Problem: at which pressure does the elastic constant C11 of CdSe (wurtzite) reach 79 GPa, within 1 GPa? I answer this with PBEsol calculations in VASP. For the calculations, I am limited to 0, 1, 2 and 4 GPa.

The first run, at 0 GPa, gives 73 GPa. I began with the setting at the end of the range. The value there is too low, so the remaining candidates all lie on one side, and I continue with 2 GPa, which gives 79 GPa. This is within the tolerance, so the search ends here after two runs.